The aim of this part of the work was to locate the pressure for which the band gap of Y2Al5BN8 (P3m1) equals 1.66 eV within a tolerance of 0.01 eV. The calculations were carried out with vdW-DF-C09 in SIESTA. The crystal structures used in these calculations had been relaxed beforehand with PBE. Since runs are possible only at 0, 3, 6 and 9 GPa, the answer is restricted to these values.

The first calculation, at 9 GPa, gives 1.70 eV. With the first run at the edge of the range giving too high a value, the search could continue in one direction only, and the run at 3 GPa then gave 1.61 eV.

A straight line through the last two results reaches the target at about 6.3 GPa. The nearest available setting is 6 GPa, which gives 1.66 eV. This result, 1.66 eV at 6 GPa, lies within the tolerance of the target, so the search ends after three runs.